Search among crystals that contain vanadium for a given shear modulus

Which of 13 crystals that contain vanadium comes to a shear modulus of 214.74 GPa, within 6.00 GPa? Calculations with PET-MAD-S 1.6 in UPET, made one candidate at a time, answer this.

Earlier calculations provide the following values of the formation energy for the candidates.

\begin{tabular}{lrr}
\hline
candidate & structure & formation energy (eV/atom) \\
\hline
Zr4VC5 & R-3m & -0.905 \\
V4SiC3 & P6\_3/mmc & -0.614 \\
VWSi4 & C2/m & -0.365 \\
Ba2VSbN4 & P4mm & -0.670 \\
TiVSi2 & Cmmm & -0.397 \\
NbVSi2 & Pmmm & -0.263 \\
VWGe4 & C2/m & 0.029 \\
TaNbVN3 & P-6 & -1.208 \\
ScHfV2W2 & Imm2 & -0.017 \\
TiTaVSi6 & P2 & -0.475 \\
TaNb2VN4 & P3m1 & -1.337 \\
Ti3VWSi3 & P6\_322 & -0.732 \\
TaV3B4 & Cm & -0.874 \\
\hline
\end{tabular}

Among crystals that contain vanadium, a higher formation energy has mostly gone with a lower shear modulus in earlier results. This guided the choice of candidates.

I began with TiVSi2, which gave 65.50 GPa. As the result was below the target, the next candidate needed a lower formation energy. TaNbVN3, with -1.208 eV/atom, gave 158.00 GPa. To bring the value up, I chose TaNb2VN4, whose formation energy is lower at -1.337 eV/atom. Its result was 219.33 GPa. Its value matches the target of 214.74 GPa within the tolerance, so this is the crystal I was looking for.